### Searching crystals that contain caesium for the desired formation energy

Which of 11 crystals that contain caesium has a formation energy of −0.863 eV/atom, within 0.070 eV/atom? The candidates were calculated one at a time with r2SCAN in GPAW to answer this.

For every candidate, the table below gives the mean atomic mass, which was known beforehand.

```
candidate      structure  mean atomic mass (u)
CsZnAs3O6             R3                 47.19
CsRbPdBr5F          Imm2                 82.59
Cs2InAgCl2F4      I4/mmm                 63.54
CsLuSeS             P2/m                104.73
Cs2LiLuCl6          R-3m                 66.04
Cs4ZnAsP             R3m                100.42
Cs3KTi2Ag4Te8       Amm2                110.32
CsKMgS2            P-4m2                 52.09
Cs2ZrZn3F12         R-3m                 43.40
CsKPO3F             Pnma                 38.57
Cs2SeBr6           Fm-3m                 91.58
```

For crystals that contain caesium, previous results indicate that the formation energy is mostly higher when the mean atomic mass is higher, and the search made use of this.

The first candidate is CsLuSeS, whose formation energy comes out as −2.022 eV/atom.

The value is too low, which points to a crystal with a higher mean atomic mass, and Cs3KTi2Ag4Te8, whose mean atomic mass is 110.32 u, yields −0.871 eV/atom.

The value is close enough to −0.863 eV/atom to identify this crystal as the one sought, after two runs.